Target minimum direct gap: a search through crystals that contain aluminium

Of 11 crystals that contain aluminium, one was sought with a minimum direct gap of 1.73 eV, within 0.10 eV. The minimum direct gap was calculated candidate by candidate, using PBE in VASP.

For each candidate the volume per atom had been calculated before. The table gives these values.

| candidate | structure | volume per atom (Å³) |
|---|---|---|
| Al3BN4 | P-43m | 9.38 |
| Al2Ga2InP5 | Cm | 21.86 |
| Al5AsN4 | I-4 | 12.51 |
| Al3Sb2P | I-4m2 | 26.80 |
| Al2Ga3Sb2As3 | Imm2 | 26.08 |
| Y3Al3In2N8 | Pm | 14.37 |
| Cs2AlAgBr6 | Fm-3m | 32.66 |
| ScAlGaInN4 | Cm | 10.69 |
| Al4SbAs3 | Cm | 25.12 |
| RbAlO2 | Pna2_1 | 16.14 |
| LaLu2AlO6 | P3m1 | 12.91 |

Among crystals that contain aluminium, a larger volume per atom had mostly gone with a smaller minimum direct gap in earlier results. The search was steered by this.

Run 1 was on Al3BN4. The minimum direct gap came to 3.36 eV. Since the value was too high, the next candidate needed a larger volume per atom. Al2Ga2InP5, at 21.86 Å³, was run and gave 1.74 eV. Its result lay within the tolerance, so this was the crystal looked for. The search ended after two runs.